Here the biaxial strain in the (0001) plane is varied until the strain normal to the plane of CoNi2Cu2 (R3m) comes to 0.8 %, allowing 0.1 % either way. Each run is a MACE-MPA-0 calculation in MACE 0.3.16. Runs can be set up at -1.5, -0.75, +0.75 and +1.5 %, but not at any setting other than these.

Starting at -0.75 %, the calculation gives 0.4 %. Here it helps to recall that a crystal that is stretched in a plane usually gets thinner across it. The value is currently too low, so the next run uses -1.5 % and gives 0.8 %. That falls within the tolerance around the target, which ends the search.